The maximum zone-centre phonon frequency without LO shift of crystals that contain indium and the search for a prescribed value

The aim is to identify, among 11 crystals that contain indium, one with a maximum zone-centre phonon frequency without LO shift of 207.80 cm⁻¹ within 20.00 cm⁻¹. The candidates are calculated one after the other with MACE-MPA-0 in MACE.

The following table gives the mean atomic mass of the candidates, which is available before any calculation is made.

| candidate | structure | mean atomic mass (u) |
|---|---|---|
| GaInTeS | Pm | 86 |
| InNi2CuSb | P3m1 | 84 |
| ScInO3 | Cm | 42 |
| AlInSbP | P-4m2 | 74 |
| InPbBiTe4 | I-4m2 | 149 |
| LuInSi2O7 | C2 | 42 |
| TaInSe4 | Cmmm | 102 |
| InCd2Pd | F-43m | 112 |
| In4GeO8 | C2/m | 51 |
| Zn2Al3In | Fmm2 | 54 |
| In4CdAs4Se | R3m | 95 |

In earlier results for crystals that contain indium, the maximum zone-centre phonon frequency without LO shift mostly falls as the mean atomic mass rises, a higher mean atomic mass going with a lower maximum zone-centre phonon frequency without LO shift. This trend guides the selection.

As the first candidate, Zn2Al3In is taken. Its maximum zone-centre phonon frequency without LO shift comes out as 249.38 cm⁻¹.

To lower the result, a crystal with a higher mean atomic mass is required, and AlInSbP, with 74 u, is selected. It gives 349.04 cm⁻¹.

Against the expectation from the rule of thumb, the value for AlInSbP lies further from the target. It follows that the mean atomic mass is not all that matters, and further candidates are examined. Since the value exceeds the target, a candidate with a higher mean atomic mass is chosen, namely GaInTeS (86 u). The calculation yields 307.32 cm⁻¹.

From a straight line through the two most recent results, a mean atomic mass of about 115 u is expected to meet the target. The next candidate is InCd2Pd, whose mean atomic mass of 112 u comes closest, and the result is 123.10 cm⁻¹.

A straight line through the last two results places the target at a mean atomic mass of about 100 u. Of the candidates left, TaInSe4 comes nearest, with 102 u, and it gives 212.54 cm⁻¹.

The target of 207.80 cm⁻¹ is met within the tolerance, and the search among the crystals ends here.